**Finding a crystal with a given work function among films with (100) faces that contain oxygen**

The task is to pick, from 10 films with (100) faces that contain oxygen, one with a work function of 5.043 eV, allowing 0.100 eV either way. The work function of each candidate is calculated with r2SCAN in the unnamed code, one at a time.

The table below lists the mean nearest-neighbour distance for each candidate, taken from earlier calculations.

| candidate | crystal structure | film | mean nearest-neighbour distance (Å) |
|---|---|---|---|
| ThAgPO(100) | P4/nmm | 5.9 Å | 2.411 |
| NbWO4(100) | – | 10 Å, O at the surface | 1.957 |
| Co3Pd2PtSO5(100) | – | 13 Å, S at the surface | 1.926 |
| Ba6Sr4Pd5O15(100) | – | 10 Å, Sr at the surface | 2.197 |
| WO2(100) | rutile | 5.0 Å | 1.937 |
| Nb3W3S2O10(100) | – | 10 Å, S at the surface | 2.033 |
| Ti3Ir3S2O10(100) | – | 10 Å, S at the surface | 1.990 |
| TiIrO4(100) | Cmmm | 9.6 Å | 1.919 |
| TaMoO4(100) | Cmmm | 10.4 Å | 1.962 |
| Ba2Sr2P2O(100) | I4/mmm | 7.2 Å | 2.763 |

Earlier results for films with (100) faces that contain oxygen show that those with a larger mean nearest-neighbour distance mostly have a smaller work function. We used this to guide our choice of candidates.

The first candidate is WO2(100), and its work function comes out as 6.258 eV.

We need to bring the value down, so the next crystal should have a larger mean nearest-neighbour distance. We pick Ba6Sr4Pd5O15(100) (2.197 Å) and get 2.744 eV.

If the result changes linearly with the mean nearest-neighbour distance through the last two points, the target lies at about 2.027 Å. We therefore take Nb3W3S2O10(100), whose mean nearest-neighbour distance of 2.033 Å is the closest left, and get 4.992 eV.

This crystal fulfils the target of 5.043 eV. It is the one we were looking for, found after three runs.